The target is a density of 7.318 g/cm³, with a tolerance of 0.200 g/cm³, and the candidates are 12 crystals that contain nickel. Their density is calculated individually with SevenNet-l3i5+D3(BJ) in SevenNet. For all candidates the mean atomic mass is available in advance. It is listed below.

\begin{tabular}{lr}
\hline
candidate & mean atomic mass (u) \\
\hline
Na2CrNiF7 (Imma) & 26 \\
Li2Mn3NiO8 (R-3m) & 26 \\
LuScNi2Sb2 (R3m) & 97 \\
YNiSb (half-Heusler) & 90 \\
KNaNiF4 (I4mm) & 28 \\
Hf2NiPtGe2 (P-4m2) & 126 \\
MgTi2NiO6 (R3) & 27 \\
Ti2NiPtGe2 (P-4m2) & 82 \\
NiSi3P4 (I-42m) & 33 \\
Cs2NiO2 (I4/mmm) & 71 \\
Mg4NiO5 (C2/m) & 24 \\
Zr2NiPtGe2 (P-4m2) & 97 \\
\hline
\end{tabular}

The selection relies on a trend found earlier for crystals that contain nickel: a higher mean atomic mass mostly accompanies a higher density. Starting with Mg4NiO5, one obtains 4.240 g/cm³. The value lies below the target. Choosing a higher mean atomic mass, the next candidate is Cs2NiO2 at 71 u, giving 4.483 g/cm³. Since the value is too low, the search moves to a higher mean atomic mass and takes LuScNi2Sb2 (97 u), which yields 8.411 g/cm³. Joining the two most recent results by a straight line indicates a mean atomic mass of about 90 u. Among those left, YNiSb (90 u) lies nearest and gives 7.191 g/cm³. With this result the search among the crystals is complete, after four runs.